## A search of crystals of space group P3m1 that contain arsenic for a given shear modulus

Which of the 11 crystals of space group P3m1 that contain arsenic has a shear modulus of 33 GPa? A result within 3 GPa is accepted, and the shear modulus is obtained for each candidate separately from PET-OMat-S calculations in UPET.

The following values of the mean nearest-neighbour distance are available from earlier calculations.

```
candidate	mean nearest-neighbour distance (Å)
In6AsP5	2.590
VMnSbAs	2.576
Cs3SbAsBr9	2.962
AlGaSbAs	2.557
Ga2InBiAs2	2.609
AlGa4B3As4N4	1.862
B3BiSbAs	2.195
Cs3SbAsCl9	2.802
Cs3SbAsI9	3.186
CuRhSbAs	2.590
Al2AsP	2.413
```

For crystals of space group P3m1 that contain arsenic, earlier results indicate that the shear modulus is mostly lower where the mean nearest-neighbour distance is larger. This trend is used in choosing the next candidate.

1. For Cs3SbAsI9, taken first, the shear modulus comes out as 4 GPa.
2. As the result is too low, Cs3SbAsCl9 is taken next, its mean nearest-neighbour distance of 2.802 Å being smaller. The calculation gives 5 GPa.
3. The value lies below the target. A candidate with a smaller mean nearest-neighbour distance is therefore needed, and AlGaSbAs, with 2.557 Å, is calculated, giving 32 GPa.

Since the target of 33 GPa is met within the tolerance, this crystal is taken as the answer.